### Adjustment of strain along [0001] under uniaxial stress to a target mean nearest-neighbour distance in CrFeO3 (R-3)

The question is at which strain along [0001] under uniaxial stress the mean nearest-neighbour distance of CrFeO3 (R-3) reaches 1.9196 Å, within 0.0005 Å. It is answered by calculations with rigid-ion Morse in LAMMPS. At settings other than -2.4, -1.2, 0, +1.2 and +2.4 %, no runs could be done.

The calculation at 0 % serves as a starting point and gives 1.9222 Å. The current result is too high, and stretching a crystal usually moves its atoms apart. This fixes the side on which the next setting is chosen. At -1.2 % the calculation gives 1.9198 Å. This result is close enough to the target of 1.9196 Å, so the search stops here, after two runs in total.